We want the electronic permittivity of ZnAlAsS (R3m) to come to 6.86, give or take 0.01, and we look for the biaxial strain in the (10-10) plane that does this. Each run is an r2SCAN calculation in the unnamed plane-wave code. Only 0, +1, +2 and +3 % can be chosen as settings for a run.

The first run, at 0 %, gives 6.76.

With the first run at one end of the range giving too low a value, the search can only continue toward the other end. The next step is +1 %, which yields 6.78.

We moved in the right direction, just not far enough. The next run, at +3 %, gives 6.86.

Since this lies within the tolerance, we stop here.